Here is how I searched 17 crystals of space group Pm for a Young's modulus of 127.7 GPa, to within 6.0 GPa. Each candidate was calculated separately with SevenNet-l3i5+D3(BJ) in SevenNet 0.13.0.

The table below lists the volume per atom of each candidate, which I took from earlier calculations.

| candidate | volume per atom (Å³) |
|---|---|
| Bi4Se5S | 27.8 |
| Si3Ge2SnN8 | 11.9 |
| HfSi4GeN8 | 11.8 |
| ScTaS6 | 18.8 |
| GaInSe2 | 27.0 |
| LaLu2YO6 | 13.8 |
| BaSrTe2O6 | 17.5 |
| PtSnSe2S2 | 21.2 |
| WMo3Te2S6 | 19.0 |
| WMo3Te2Se4S2 | 20.4 |
| Si4GeSnN8 | 11.7 |
| Ga8Te3Se3S2 | 26.1 |
| Bi4SeS5 | 25.6 |
| Lu3YO6 | 12.7 |
| In4Se3S | 29.0 |
| Hf2PS2Cl | 22.0 |
| TiPtSe2S2 | 19.3 |

The choice was guided by earlier results on crystals of space group Pm: those with a larger volume per atom mostly have a lower Young's modulus.

First up was Si3Ge2SnN8, at 185.5 GPa. That was too high. I tried ScTaS6 next, with a volume per atom of 18.8 Å³, which is larger, and found 60.9 GPa. A straight line through the last two results puts the target at a volume per atom of about 15.1 Å³. Of the crystals left, LaLu2YO6 comes nearest (13.8 Å³), and it gave 126.1 GPa. So this is the crystal I was looking for, and I stopped after three runs.